To find the strain along [100] under uniaxial stress giving SiGe7 (Cm) a volume per atom of 22.47 Å³ (tolerance 0.02 Å³), a series of PET-OMAD-S calculations was run in UPET 0.3.1. Settings other than 0, +0.75, +1.5 and +2.25 % cannot be run.

A first calculation at 0 % yields 22.37 Å³. Given that the present value is too low and that stretching a crystal usually gives it more volume, the appropriate next setting is +1.5 %. It gives 22.57 Å³. A straight line through the last two points meets the target at about +0.75 %, so the next run is at +0.75 %, the nearest available setting. It gives 22.47 Å³. The result is within the tolerance, so no further runs are needed. Total: three runs.